Screening crystals that contain palladium by maximum atomic spin moment

We look for a crystal among 15 crystals that contain palladium with a maximum atomic spin moment of 2.77 μB, to within 0.10 μB. Each candidate is calculated separately, using PBEsol in Quantum ESPRESSO 7.5. Earlier calculations give the density of states near the Fermi level of each candidate, listed in the table below.

```
candidate	structure	DOS within 0.2 eV of the Fermi level (states/eV per atom)
Fe2CoPd	Pmmm	1.01
FePdB2	Amm2	0.41
Fe2PdPt	C2/m	0.81
Co6Pd	C2/m	1.02
AlNi6Pd	P4/mmm	1.29
Ni6Pd	Immm	1.61
FeCo2Pd	Pmm2	0.91
Co4Pd	I4/mmm	1.07
MnFePd6	P4/mmm	0.72
FeNiPdRh	Pmmm	0.76
VPd3	Cu3Au type	1.14
CoPdPt	Imm2	0.89
CoNi2Pd	P-6m2	1.20
FeCoCuPd	Pmmm	0.81
Mn3AuPd2	Cmmm	0.60
```

The search is guided by a trend seen in earlier results for crystals that contain palladium. Those with a higher density of states near the Fermi level mostly have a smaller maximum atomic spin moment. For the first candidate, MnFePd6, the calculation gives 3.83 μB. That is too high, so the next candidate has a higher density of states near the Fermi level: Fe2CoPd, with 1.01 states/eV per atom. It gives 2.78 μB. Its result is within the tolerance, so the search stops here with this crystal as the answer.